### Finding the biaxial strain in the (0001) plane that gives MgZnSe2 (R3m) the wanted mean nearest-neighbour distance

The aim of this search is the biaxial strain in the (0001) plane that brings the mean nearest-neighbour distance of MgZnSe2 (R3m) to 2.454 Å within 0.001 Å. All runs use LDA in VASP. I can only run calculations at the following settings: -0.75, 0, +0.75 and +1.5 %.

At 0 % I get 2.448 Å. The value so far was too low. Since stretching a crystal usually moves its atoms apart, I moved to +0.75 %, on the side this points to, and obtained 2.454 Å. This meets the target within the tolerance, so I concluded the search after two runs.